# Search over strain along [11-20] under uniaxial stress for a given transverse strain of Ti (hcp)

The aim is to find the strain along [11-20] under uniaxial stress at which the transverse strain of Ti (hcp) reaches 0.157 %, within 0.030 %. This is determined from GFN1-xTB calculations in tblite 0.8.0. Results can be obtained for -1, -0.5, +0.5 and +1 %, and for no setting in between or beyond.

Starting at +1 %, the result is -0.329 %. The last result is too low. Given that a crystal that is stretched in one direction usually shrinks across it, the search moves to +0.5 %. This setting yields -0.168 %.

A straight line through the last two runs reaches the target at about -0.51 %. The nearest available setting is -0.5 %, which gives 0.156 %. This is within the tolerance, and the search ends here.